This search looks for the biaxial strain in its plane at which HfS2 (single layer) reaches a maximum zone-centre phonon frequency without LO shift of 308.5 cm⁻¹, within 0.6 cm⁻¹. I ran the calculations with PBE in VASP. I can only run calculations at the following settings: 0, +0.75, +1.5 and +2.25 %.

At 0 %, the first result was 316.2 cm⁻¹. Because the first result was too high at the extreme setting, only one side of the range is left to search. I took +0.75 % next and obtained 312.1 cm⁻¹. The linear estimate from the two latest runs is +1.41 %. Taking the nearest setting, +1.5 %, I obtained 308.1 cm⁻¹. The result lies within the tolerance of the target, so no further runs are needed.